We now use GPAW 26.7.0 and LDA to find out at what strain along the line at right angles to a shortest lattice vector under uniaxial stress the maximum atomic spin moment of HfVS4 (single layer) comes to 0.794 μB, allowing a tolerance of 0.007 μB. Note for beginners: the structures were not relaxed with the same method. That step was done beforehand with PBEsol. Only the following settings are available for the runs: -1.6, -0.8, 0, +0.8 and +1.6 %.

Our first calculation is at +1.6 %. The result is 0.821 μB. Our first run sat at one end of the range of settings, and the value it gave was too high. The only way forward is towards the other end, so we try 0 % next and obtain 0.772 μB. If we draw a straight line through the last two results, it meets the target at roughly +0.72 %. We therefore run at +0.8 %, the closest available setting, and get 0.799 μB. The result is close enough to the target value of 0.794 μB, so no further runs are needed.